At what pressure does GeSn (zinc blende) reach a maximum zone-centre phonon frequency without LO shift of 233 cm⁻¹, within 1 cm⁻¹? I addressed this with a series of PBEsol calculations in VASP 6.6.1. Calculations can be carried out only at the following settings: 0, 1, 2 and 4 GPa.

The initial calculation at 0 GPa resulted in 228 cm⁻¹. My first run, at an end of the range of settings, fell short of the target. With every remaining setting on one side of it, I continued with 1 GPa and obtained 233 cm⁻¹. This is close enough to 233 cm⁻¹ to fall within the tolerance, so no further runs were needed.